### Which of the crystals of space group Cm that contain sulfur has the wanted band gap?

Here the question is which of 8 crystals of space group Cm that contain sulfur reaches a band gap of 0.527 eV, within 0.050 eV. The candidates are calculated with PBEsol in GPAW 26.7.0, one at a time. For each candidate we already know the mean atomic mass, as the following table shows.

| candidate | mean atomic mass (u) |
|---|---|
| MgZn2CdSe2S2 | 61.2 |
| Al2GaInS6 | 43.1 |
| Sn2Pb4TeSe2S3 | 120.7 |
| Zn4Be2Te2Se3S | 67.0 |
| Mg2GeS2O2 | 31.1 |
| Sn2SeS | 87.1 |
| Bi2Sb2Te3S3 | 114.0 |
| Ta3VS10 | 65.3 |

Earlier results for crystals of space group Cm that contain sulfur show that those with a higher mean atomic mass mostly have a smaller band gap, and this guides the choice of candidates.

First we calculate Zn4Be2Te2Se3S and obtain 0.988 eV.

This is too high, so a crystal with a higher mean atomic mass comes next: Sn2SeS, with 87.1 u. It gives 0.527 eV.

Since the result lies within the tolerance of the target, this is the crystal we were searching for.